At which strain along [001] under uniaxial stress does Li2VCrO4 (C2/m) attain a transverse strain of -0.59 %, to within 0.06 %? This was determined from PBE calculations performed with VASP 6.6.1. Calculations are available only at the following settings: -3, -1.5, +1.5 and +3 %.

An initial calculation at -3 % yields 0.60 %.

It is known that a crystal that is stretched in one direction usually shrinks across it. As the value so far was too high, the search moved to -1.5 %, where the result was 0.30 %.

The straight line through the last two points meets the target at roughly +3.0 %. We therefore ran +3 %, the nearest available setting, and obtained -0.55 %.

This lies within the tolerance of the target value, and the search therefore stops here.